### Searching among crystals of space group F-43m for a target Fermi velocity

Among 10 crystals of space group F-43m, the aim is to find one with a Fermi velocity of 1.9 ×10⁵ m/s, within 0.1 ×10⁵ m/s, calculating one candidate at a time with PBEsol in the unnamed plane-wave code.

Values of the volume per atom, known from earlier calculations, are collected below for all candidates.

| candidate | volume per atom (Å³) |
|---|---|
| InNi2Ag | 14.3 |
| TiNiRuW | 13.8 |
| TiNbRuMo | 15.2 |
| Fe2IrSn | 14.1 |
| TiAlNiCu | 12.8 |
| CoCuAgMo | 13.2 |
| TaRuWMo | 15.4 |
| TaAgPtRu | 15.5 |
| InCuAgPd | 15.7 |
| TiAlCuPt | 14.1 |

Earlier results for crystals of space group F-43m show that those with a larger volume per atom mostly have a higher Fermi velocity. This guides the choice among the candidates.

For TaAgPtRu, the first candidate, the Fermi velocity comes out as 4.7 ×10⁵ m/s.

Too high a result points to a smaller volume per atom, and Fe2IrSn, at 14.1 Å³, is calculated next, yielding 3.7 ×10⁵ m/s.

The result is too high, so the next candidate should have a smaller volume per atom: CoCuAgMo, at 13.2 Å³, which gives 1.9 ×10⁵ m/s.

With this result inside the tolerance, the search among crystals ends after three runs.